This search determines the biaxial strain in the (001) plane that brings the mean nearest-neighbour distance of Ge2Sn2Te2SeS (Pm) to 2.6783 Å (tolerance 0.0006 Å). Each run is a rev-vdW-DF2 calculation in VASP. Runs are available only at -3, -1.5, 0 and +3 %.

The first run, at -3 %, gives 2.6769 Å. The current value is too low, and stretching a crystal usually moves its atoms apart. This points to -1.5 % as the next setting. It gives 2.6785 Å. The search is complete after two runs, since this value is within the tolerance.